Which of 12 crystals of four elements has a formation energy of -0.4735 eV/atom, within 0.1000 eV/atom? The formation energy is calculated with SevenNet-l3i5 in SevenNet, one candidate at a time. We start from known values. The mean nearest-neighbour distance of each candidate has been calculated before, and the table shows the results.

<table>
<tr><th>candidate</th><th>structure</th><th>mean nearest-neighbour distance (Å)</th></tr>
<tr><td>Ba3Ti2SnO9</td><td>P4/mmm</td><td>2.187</td></tr>
<tr><td>Al4GaIn3O12</td><td>R3</td><td>1.938</td></tr>
<tr><td>YScTi2O6</td><td>P3m1</td><td>2.110</td></tr>
<tr><td>NaLi3B4O8</td><td>P1</td><td>1.530</td></tr>
<tr><td>Ti2TaMoSi4</td><td>Pmm2</td><td>2.599</td></tr>
<tr><td>ZrHf2Pb3O9</td><td>Amm2</td><td>2.119</td></tr>
<tr><td>Ga5As2PN2</td><td>Cm</td><td>2.131</td></tr>
<tr><td>AlCdSbSe</td><td>R3m</td><td>2.586</td></tr>
<tr><td>Sc2Hf2InN5</td><td>R-3m</td><td>2.269</td></tr>
<tr><td>Ga4SbAsP2</td><td>Pmm2</td><td>2.446</td></tr>
<tr><td>Sr2RuSnO6</td><td>I4/m</td><td>2.142</td></tr>
<tr><td>In2NiCu2Ag3</td><td>R3m</td><td>2.676</td></tr>
</table>

We can be guided by a trend seen before in crystals of four elements: those with a larger mean nearest-neighbour distance mostly have a higher formation energy.

We start with YScTi2O6. The calculation gives -3.0305 eV/atom. Too low. We therefore choose In2NiCu2Ag3, whose mean nearest-neighbour distance is larger (2.676 Å), and find 0.0322 eV/atom. From a straight line through the last two results we estimate a mean nearest-neighbour distance of 2.583 Å. The nearest candidate left is AlCdSbSe, with 2.586 Å, giving -0.4363 eV/atom. We have found the crystal we were looking for, which ends the search.